This section searches 12 crystals that contain sulfur for one with a density of 5.07 g/cm³, within 0.10 g/cm³, calculating one candidate at a time with PET-MAD-S 1.6+D3(BJ) in UPET.

Already available for all candidates is the mean atomic mass, listed here.

| candidate | structure | mean atomic mass (u) |
|---|---|---|
| Hf2SeS3 | Cm | 88.69 |
| Hg2TeS | P3m1 | 140.21 |
| Zn7Se2S5 | I-4m2 | 55.42 |
| ZnCd2S3 | I-4m2 | 64.40 |
| ZnS | R3m | 48.72 |
| ZrS2 | I4_1/amd | 51.78 |
| Sb2SeSI2 | P2_1/m | 101.39 |
| InS | P6_3/mmc | 73.44 |
| Bi4Se3SI4 | Pm | 134.37 |
| GaInAu2S4 | I-42m | 88.34 |
| MgScS2I | I-4m2 | 52.06 |
| Cd3SeS2 | R3 | 80.05 |

In earlier results for crystals that contain sulfur, those with a higher mean atomic mass were mostly the ones with a higher density. This is used to pick the next candidate.

The search begins with Bi4Se3SI4, which gives 6.85 g/cm³. For Hf2SeS3, chosen for its lower mean atomic mass of 88.69 u after a result that was too high, the calculation gives 6.38 g/cm³. Since the result is too high, the next candidate has a lower mean atomic mass. Zn7Se2S5, with 55.42 u, gives 4.57 g/cm³. Next is ZnCd2S3, with a mean atomic mass of 64.40 u, closest among the remaining candidates to the estimate of 64.61 u from a straight line through the last two results. It gives 4.67 g/cm³. For InS, chosen for its higher mean atomic mass of 73.44 u after a result that was too low, the calculation gives 4.63 g/cm³. Against the rule of thumb, InS moved the result away from the target. Clearly the mean atomic mass is not the only factor, and the search goes on. With the value below the target, Cd3SeS2 is tried next for its higher mean atomic mass of 80.05 u. The result is 5.11 g/cm³. That is close enough to 5.07 g/cm³, so the search stops after six runs.